**Adjusting the volume per atom of In2Au (antifluorite) by varying the share of In replaced by Pd**

The question is at which share of In replaced by Pd the volume per atom of In2Au (antifluorite) reaches 20.19 Å³, within 0.10 Å³. Calculations with SevenNet-0 in SevenNet provide the answer. Calculations are available only at 0, 12.5, 50, 87.5 and 100 %, so the search is confined to these settings.

The first calculation, at 12.5 %, gives 23.96 Å³.

To learn how the value responds, a second run at 87.5 % follows the first, too high, result. It gives 20.16 Å³.

This lies within the tolerance, and the search ended there.